Which of 16 crystals that contain selenium reaches a band gap of 0.38 eV, within 0.09 eV? Each candidate is calculated in turn with LDA in Quantum ESPRESSO 7.5. The crystal structures had been relaxed beforehand with PBEsol. The mean atomic mass of each candidate is already known and is listed below.

| candidate | mean atomic mass (u) |
|---|---|
| TiNb2VSe8 (Cm) | 76.37 |
| Na2MgSeS (I2_12_12_1) | 36.26 |
| Cd5Te4Se (I-4) | 115.14 |
| MgZnCd2Se4 (Amm2) | 78.80 |
| Rb2SeS2N2O3 (Pm) | 39.00 |
| RuPbSe4 (Cmmm) | 104.03 |
| Zn2SeS (P-4m2) | 60.45 |
| Hg4Se3S (Pm) | 133.92 |
| Hg4Se3S (P-43m) | 133.92 |
| BaZrSeO2 (P4/mmm) | 67.90 |
| MgCdSeS (I2_12_12_1) | 61.94 |
| CdHgTeSe (P3m1) | 129.89 |
| Mg2SeS (Cm) | 39.91 |
| Ge4PbTe2Se3 (R3m) | 98.98 |
| CdHg2Se3 (Cm) | 125.08 |
| TeSe (P4/mmm) | 103.29 |

Since earlier results for crystals that contain selenium mostly pair a higher mean atomic mass with a smaller band gap, the search is steered accordingly.

The first candidate is TeSe, with a band gap of 0.00 eV.

Since the result is too low, MgZnCd2Se4 is taken next, with its lower mean atomic mass of 78.80 u. It gives 0.81 eV.

A straight line through the two latest results suggests a mean atomic mass near 91.80 u. The remaining crystal closest to it is Ge4PbTe2Se3 (98.98 u), with a result of 0.31 eV.

This is the crystal in question, and no further candidates need be examined.